# Which of the crystals that contain magnesium has the wanted Young's modulus

The task: among 13 crystals that contain magnesium, find one with a Young's modulus of 62 GPa, within 5 GPa. Each candidate is calculated in turn with MACE-MPA-0 in MACE. Earlier calculations give the mean nearest-neighbour distance of each candidate. The table lists them.

| candidate | mean nearest-neighbour distance (Å) |
|---|---|
| MgSe (zinc blende) | 2.6009 |
| Mg4ReN4 (P-43m) | 2.0667 |
| MgZn6O7 (Imm2) | 1.9998 |
| Ba2Mg (I4/mcm) | 3.8032 |
| Mg2Sn2SeS3 (Pm) | 2.7348 |
| Mg2Co3Ni3C2 (P-4m2) | 2.0438 |
| Mg2ZnHgO4 (Amm2) | 2.0119 |
| Mg2SiSnAs4 (C2) | 2.4886 |
| Mg4GeSnO8 (P3m1) | 1.9277 |
| Mg4Zn3O7 (R3m) | 2.1349 |
| MgPd (CsCl type) | 2.7534 |
| Ca2MgNi3H9 (P-3m1) | 1.8708 |
| MgAg (CsCl type) | 2.8856 |

The choice is guided by earlier results. In crystals that contain magnesium, a larger mean nearest-neighbour distance mostly comes with a lower Young's modulus. For Mg2Sn2SeS3, the first candidate, the calculation gives 73 GPa. The value is above the target. Next is MgAg, with a larger mean nearest-neighbour distance of 2.8856 Å. It gives 62 GPa. That is close enough to 62 GPa. The search ends after two runs.